This section seeks the uniaxial strain along z that brings the pressure of SnO2 (rutile) to 7.3 GPa, within 0.3 GPa. The calculations are done with PBEsol in the unnamed plane-wave code. Only the settings -3, -2.4, -1.8, -1.2 and −0.6 % were available for the runs.

A first run is made at −1.8 % and gives 4.4 GPa. It is known that stretching a crystal lowers the pressure in it. With the present value too low, the next run therefore uses −2.4 %, which yields 5.9 GPa. From a straight line through the last two points, about −2.96 % should reach the target. Running at the nearest setting, −3 %, gives 7.5 GPa. Here the tolerance is met, and the search stops after three runs in total.